**Selecting from point defects in crystals that contain carbon by substitution energy**

Here we search 10 point defects in crystals that contain carbon for a substitution energy of -3.09 eV within 0.50 eV. We run PBEsol calculations in VASP, one candidate after the other. The table below lists the change in volume per atom of each candidate, taken from earlier calculations.

```
candidate   crystal structure                                                               defect  change in volume (%)
C                     diamond  Sb-doped, +0.5% biaxial strain in the (111) plane, cell of 32 atoms                 4.670
Sc6AlInC2              P4/mmm                                           Ti-doped, cell of 30 atoms                -1.317
Nb3CN2                  P-6m2                                            O-doped, cell of 24 atoms                -0.432
TaNbC2                   R-3m                                            B-doped, cell of 28 atoms                 0.565
Ta2C                CdI2 type                                            P-doped, cell of 27 atoms                 2.703
Si9GeC2                    Pm                                           Ga-doped, cell of 24 atoms                 0.679
Si4Ge2SnC3               P3m1                                            P-doped, cell of 30 atoms                 4.263
TiSiC2                   P3m1  N-doped, −1.5% biaxial strain in the (0001) plane, cell of 32 atoms                -0.458
ZrC                 rock salt                                            W-doped, cell of 32 atoms                -1.659
BC2N                     Pmm2                                            S-doped, cell of 32 atoms                 5.989
```

The search is guided by a trend seen in earlier results for point defects in crystals that contain carbon, where a larger change in volume per atom mostly goes with a higher substitution energy. The first candidate is Ga-doped Si9GeC2, and its substitution energy comes out as -0.18 eV. Too high. We therefore choose N-doped TiSiC2, with a smaller change in volume per atom of -0.458 %, and obtain -2.76 eV. So this crystal fits the target within the tolerance, and we stop here.